At which pressure does the minimum direct gap of Ba2ZrTiO6 (Fm-3m) reach 3.042 eV, give or take 0.020 eV? Calculations with SCAN in GPAW can answer that. For the geometry, an earlier relaxation with PBE was used. Only 0, 5, 10, 15 and 20 GPa are available as settings for the runs.

We start at 0 GPa and get 2.735 eV.

The opening run sat at one end of the range of settings, and its value was too low. With only one direction left to explore, we move to 10 GPa, which produces 2.911 eV.

That was a step the right way, but not a big enough one. At 15 GPa, further along, the result is 2.983 eV.

A straight line through the last two runs reaches the target at about 19.1 GPa. The nearest available setting is 20 GPa, which gives 3.047 eV.

This meets the target of 3.042 eV within the tolerance, so no further runs are needed. In all, the search took four runs.